I searched for the pressure at which the lattice parameter c of Sr2ZrTiO6 (Amm2) is 5.74 Å, give or take 0.01 Å, using SevenNet-l3i5+D3(BJ) in SevenNet 0.13.0. For the setting itself, the options are limited to 0, 2, 4 and 6 GPa.

At 0 GPa, the first result was 5.85 Å. With the current value too high, and given that pressure usually shortens the lattice parameters, the sensible next step was 2 GPa. It produced 5.81 Å. A straight line through the last two runs reaches the target at about 5.5 GPa. The nearest setting available is 6 GPa, which gave 5.74 Å. With that, the target of 5.74 Å is met within the tolerance, and the search is done.